For SnSiO4 (Cmmm), I searched for the biaxial strain in the (010) plane that sets its mean nearest-neighbour distance to 1.8417 Å, within 0.0010 Å, using PET-MAD-S 1.6 in UPET. I could only run the calculations at 0, +0.5, +1 and +1.5 %, so the answer has to come from those settings.

I began with 0 %, which gives 1.8345 Å. So far the value was too low. It is well established that stretching a crystal usually moves its atoms apart, so the next setting to try was +1 %, and it gave 1.8503 Å. Fitting a straight line to the last two runs points to about +0.46 %. The nearest setting, +0.5 %, gives 1.8424 Å. That is close enough to the target of 1.8417 Å, so the search ends after three runs.